**Share of Lu replaced by Sc as a handle on the lattice parameter c of LuOs2 (P6_3/mmc)**

We look for the share of Lu replaced by Sc that gives LuOs2 (P6_3/mmc) a lattice parameter c of 8.611 Å, within 0.007 Å, using PET-OMat-S calculations in UPET. Keep in mind that calculations are possible at 0, 25, 50, 75 and 100 % only.

At 25 %, the first run gives 8.688 Å.
At this point the result is too high, but one run cannot show the direction. A second run at 0 % yields 8.721 Å.
Drawing a straight line through the last two results gives an estimate of about 83 %. We run at 75 %, the nearest available setting, and get 8.613 Å.
Since this is within the tolerance, no further runs are needed. In total the search took three runs.